For Ag3Au (Cmmm), we search for the shear strain between [010] and [100] that brings the Fermi velocity to 11.94 ×10⁵ m/s. A result within 0.01 ×10⁵ m/s counts as a match. The method is LDA, and the program is VASP. Only the following settings are possible for the runs: 0, +1.2, +2.4 and +3.6 %.

The first result, at +2.4 %, is 11.98 ×10⁵ m/s. That is too high. To find out which way to go, we make a second run at +1.2 %. The result is 12.01 ×10⁵ m/s. Fitting a straight line to the last two runs, we expect the target at about +4.0 %. We run at +3.6 %, as close as we can get. The result is 11.94 ×10⁵ m/s. That is close enough to the target of 11.94 ×10⁵ m/s. The search stops here.

Every run from the steps above appears in the table below, with the first run at the top.

```
strain (%)	mean Fermi velocity (×10⁵ m/s)
2.4	11.98
1.2	12.01
3.6	11.94
```